**Finding the biaxial strain in the (001) plane that gives Ba2HfTiO6 (P4/mmm) a chosen band gap**

For Ba2HfTiO6 (P4/mmm), we look for the biaxial strain in the (001) plane at which the band gap equals 1.689 eV within 0.008 eV. Each run uses PBE in CP2K. We take the crystal structures from relaxations carried out beforehand with PBEsol. Our calculations admit no settings other than 0, +1.2, +2.4 and +3.6 %.

The search opens with a run at 0 %. It yields 1.802 eV.

With the first run at the outermost setting and its value too high, all remaining settings lie on a single side. The calculation therefore continues with +2.4 %, which yields 1.690 eV.

The result is close enough to the target of 1.689 eV, so no further run is needed.